Al7NiPt2Ru4 (P4mm): which pressure gives a mean nearest-neighbour distance of 2.55 Å, to within 0.01 Å? Calculations with PBEsol in VASP should answer this. Possible settings for the runs: 0, 4, 8 and 12 GPa only.

The first calculation, at 4 GPa, comes out at 2.53 Å.

As the value is too low and pressure usually brings the atoms closer together, the search moves to 0 GPa. This gives 2.55 Å. Inside the tolerance, so search finished. Total: two runs.